Task: set the pressure so that the mean nearest-neighbour distance of MnFeNi6 (P4/mmm) is 2.4902 Å, within 0.0020 Å. Method: SevenNet-0. Program: SevenNet. Calculations can be done at 0, 2.5, 5 and 10 GPa and at no other setting.

The search starts at 10 GPa. The result is 2.4605 Å. The value so far is too low. Since pressure usually brings the atoms closer together, the next setting is 5 GPa. It gives 2.4799 Å. The last two runs define a straight line. It meets the target near 2.3 GPa. The closest setting is 2.5 GPa, which gives 2.4903 Å. This is close enough. The search stops.